## A search over biaxial strain in the (001) plane for a target electron mean free path at 300 K in ZrC (rock salt)

We want to find the biaxial strain in the (001) plane at which ZrC (rock salt) has an electron mean free path at 300 K of 19.5 nm, to within 0.2 nm. The calculations are done with PBEsol in the unnamed plane-wave code. For this question, only the settings 0, +0.75, +1.5 and +2.25 % are open to us in the runs.

At 0 %, the first calculation gives 22.1 nm. The first run used a setting at one end of the available range, and its result came out too high. Only settings on one side are left to try, so the next run uses +1.5 %. It gives 19.6 nm. Since this value is within the tolerance, we stop here, after two runs.